Runs with PET-MAD-S 1.6 in UPET are used to find the pressure at which the minimum optical phonon frequency of Pb2TeSe (R-3m) equals 52.97 cm⁻¹ within 0.90 cm⁻¹. Calculations are available only at the following settings: 0, 0.5, 1 and 2 GPa.

Starting at 0.5 GPa, the run gives 40.48 cm⁻¹. This is too low, and one run does not show which way to go. A second run at 0 GPa gives 34.85 cm⁻¹. From the last two runs, a linear estimate gives about 1.61 GPa. The closest available setting, 2 GPa, yields 53.35 cm⁻¹. The search is complete, since the result now meets the target of 52.97 cm⁻¹ within the tolerance. It used three runs.

All runs from this section are collected in the following table in the order they were carried out.

| pressure (GPa) | min. optical phonon at Γ (cm⁻¹) |
|---|---|
| 0.5 | 40.48 |
| 0 | 34.85 |
| 2 | 53.35 |